## Pt (fcc) with the pressure varied to match a required lattice parameter a

Task: find the pressure that gave Pt (fcc) a lattice parameter a of 3.907 Å, to within 0.003 Å. The calculations were done with r2SCAN in VASP. Only 0, 4, 8 and 16 GPa were open to calculation, so the answer had to be chosen from among these values.

Starting at 0 GPa, we found 3.944 Å. Given a value that was too high, and given that pressure usually shortens the lattice parameters, the search moved to 8 GPa. The calculation returned 3.908 Å. This was within the tolerance of the target, and the search ended after two runs.